# Searching among crystals of space group P2_1/m for a crystal with a set formation energy

Using rev-vdW-DF2 in VASP, I calculate the formation energy of 12 crystals of space group P2_1/m one at a time until one reaches −0.385 eV/atom within 0.080 eV/atom. For each candidate, the volume per atom from earlier calculations is:

```
candidate  volume per atom (Å³)
MoO3                      12.75
Ge4TeSe3                  24.67
WMoSe3S                   19.96
PtSeS                     19.47
Sn3SO6                    15.50
Ge2SeS                    22.19
Pb3SO6                    16.53
WMoO6                     12.74
Ge3SnSe4                  24.60
MgSnO2                    16.18
NbPtSe4                   21.59
GeSnTe2                   30.11
```

Earlier results for crystals of space group P2_1/m show that those with a larger volume per atom mostly have a higher formation energy. I use this to choose the next candidate. My first run is for GeSnTe2, and the result is −0.184 eV/atom. The result is above the target. Next is Ge4TeSe3, with a smaller volume per atom of 24.67 Å³, which gives −0.195 eV/atom. That is too high, so I take a crystal with a smaller volume per atom next: Ge3SnSe4, whose volume per atom is 24.60 Å³. It gives −0.292 eV/atom. Above the target. A crystal with a smaller volume per atom comes next, Ge2SeS with 22.19 Å³, giving −0.318 eV/atom. The result lies within the tolerance, so this crystal is the one sought.